**Screening crystals that contain barium for a target formation energy**

We searched among 13 crystals that contain barium for one with a formation energy of -2.215 eV/atom, within 0.100 eV/atom, calculating the formation energy with LDA in VASP for one candidate at a time.

For each candidate, the volume per atom obtained in earlier calculations is given in the table below.

```
candidate,volume per atom (Å³)
Ba4ZrSnO8 (C2/m),16.2
Ba4ZrHf3O12 (Im-3m),14.1
Ba2GaSbS6 (Fm-3m),23.2
Ba2TiNbSe6 (P-3m1),24.5
BaZr2PbO6 (Pm),14.3
BaCaHf2O6 (Pm),13.7
Ba6GeSnO2 (P4/mmm),30.3
Ba2HfNbO6 (P4/mmm),13.7
BaSrPt2As2 (P-6m2),23.7
BaSrTe2O6 (Pm),16.6
Ba3NbGa3Si2O14 (P321),13.8
BaAu2 (P6/mmm),26.4
Ba2LaFe3O9 (P-3m1),11.2
```

For crystals that contain barium, a larger volume per atom has mostly been found alongside a higher formation energy in earlier results, which informed the order in which candidates were examined.

1. The initial calculation, for Ba4ZrHf3O12, gives -3.770 eV/atom.
2. This is below the target, so we turned to a crystal with a larger volume per atom, namely Ba2GaSbS6 (23.2 Å³), which gives -1.066 eV/atom.
3. This is above the target, so we turned to a crystal with a smaller volume per atom, namely BaSrTe2O6 (16.6 Å³), which gives -2.243 eV/atom.

This crystal is therefore the one sought, and the search ended after three runs.